Finding a crystal with a chosen degree of spin polarisation near the Fermi level among crystals of three elements

Among 12 crystals of three elements, we are looking for one whose degree of spin polarisation near the Fermi level is 51.69 %, to within 2.00 %. Each candidate is calculated in turn with LDA in the unnamed code.

For each candidate, the volume per atom is already known from earlier calculations. The values are collected in the following table.

```
candidate          volume per atom (Å³)
Fe5Co4Ni (P4/mmm)                 10.57
Fe5Co4Pt (P4/mmm)                 11.06
BaVS3 (P6_3/mmc)                  20.11
Mn4Co3Pt (P4/mmm)                 11.51
ScTiO3 (R-3c)                     10.31
Mn2SeO (I-4m2)                    12.16
FeNiPt2 (P4/mmm)                  12.83
Fe5Co4Pd (P4/mmm)                 11.03
MnZnS2 (P4/mmm)                   14.87
TaVO4 (Cmmm)                      10.56
Mn3Ge2Pb (P6/mmm)                 15.24
TiAlO3 (R3c)                       9.20
```

Among crystals of three elements, a larger volume per atom usually goes with a lower degree of spin polarisation near the Fermi level, according to earlier results. This helps us decide which candidate to try next.

The search opens with Fe5Co4Ni, whose calculated degree of spin polarisation near the Fermi level is 72.29 %. That is too high, so next we take a crystal with a larger volume per atom: FeNiPt2, whose volume per atom is 12.83 Å³. It gives 52.30 %. That makes this crystal the one we wanted, and the search is done.